Search for the pressure at which Sr2CaWO6 (Fm-3m) reaches a target volume per atom

The volume per atom of Sr2CaWO6 (Fm-3m) is to reach 13.545 Å³, within 0.040 Å³, by choice of the pressure. Runs use PBEsol in VASP. The settings open to calculation are 0, 2, 4, 6 and 8 GPa, and no others.

The search starts at 0 GPa, with a result of 14.028 Å³.

So far the result is too high, and because pressure lowers the volume per atom, the search moves to 2 GPa: 13.819 Å³.

By a straight line through the last two runs, the target lies near 4.6 GPa. At 4 GPa, the nearest available setting, the result is 13.625 Å³.

The change was in the right direction but insufficient, so 8 GPa is next: 13.279 Å³.

The results at 4 GPa and 8 GPa bracket the target. At 6 GPa, between them, the result is 13.446 Å³.

No available setting gives 13.545 Å³ within the tolerance. It falls between the results for 4 GPa and 6 GPa, and the closer of these is 4 GPa, with 13.625 Å³. Linear interpolation suggests about 4.9 GPa.